An effective electron mass of 0.477 mₑ, to within 0.010 mₑ, is the aim of a search among 8 crystals that contain lithium. Candidates are calculated one at a time with r2SCAN in VASP 6.6.1. Values of the band gap, obtained in earlier calculations, are given for each candidate in the following table.

```
candidate            band gap (eV)
LiAsSe2 (R-3m)               1.115
Li2CdGeTe4 (I-42m)           1.076
Li2BiSbO4 (Pmma)             0.668
Rb2Li2Br2O (I4/mmm)          2.471
Li2HCl (R-3m)                4.689
NaLiH2S2 (Pm)                3.855
Li3YBr6 (Fm-3m)              3.686
Li5Cl2F3 (R-3m)              5.579
```

It is known from earlier results for crystals that contain lithium that the effective electron mass is mostly larger when the band gap is larger. The search is directed accordingly.

The search starts with LiAsSe2, giving 0.186 mₑ. The result falls short of the target, and a candidate with a larger band gap is therefore chosen, namely NaLiH2S2 (3.855 eV). It yields 0.516 mₑ. The last two results, joined by a straight line, suggest a band gap of about 3.531 eV. Among those left, Li3YBr6 (3.686 eV) is closest, and it gives 0.469 mₑ. The target is met by this crystal, so no further candidates are examined.